### Finding the shear strain between [11-20] and [1-100] that gives Ru (hcp) its target mean nearest-neighbour distance

At which shear strain between [11-20] and [1-100] does the mean nearest-neighbour distance of Ru (hcp) hit 2.626 Å, within 0.001 Å? We find out by running EAM calculations in LAMMPS 22 Jul 2025. For this study, runs are limited to 0, +2.25, +4.5 and +6.75 %, with nothing in between.

First up is 0 %, giving 2.652 Å.
Too high at the very first setting, which was already at the edge of the range. So the search can only continue on one side, and +4.5 % is the next stop. It returns 2.647 Å.
The step helped but did not reach the target, so the next run goes further, to +6.75 %. It comes out at 2.626 Å.
Good enough: it is inside the tolerance band around 2.626 Å, so no further runs are needed.